This search covers 9 crystals of three elements. The aim is an electronic permittivity of 4.7, with a tolerance of 0.1, and the electronic permittivity is computed with r2SCAN in the unnamed plane-wave code for one candidate at a time.

We start from the band gap of each candidate, which earlier calculations provide:

```
candidate  structure  band gap (eV)
ZnSiO3           R-3          4.720
CsSnCl3         Pnma          3.474
K3NbO8         I-42m          3.296
HfTiO4            Cm          3.523
K4Br3Cl        Im-3m          4.960
HfSiO4         F-43m          5.348
BaZnF4        Cmc2_1          5.438
NaNbO3          C2/c          4.167
NaNbO3           R3m          2.850
```

We let earlier results guide the search. For crystals of three elements, those with a larger band gap have mostly shown a lower electronic permittivity.

A first run for HfTiO4 yields 4.5. The result is below the target, which points to a crystal with a smaller band gap. Next is K3NbO8 (3.296 eV), giving 2.7. For K3NbO8 the value went the wrong way, which shows that the band gap alone does not decide the outcome. Since the value is too low, we picked NaNbO3 (R3m), which has a smaller band gap of 2.850 eV. The result is 4.7. This crystal is the one we were looking for, so the search stops here.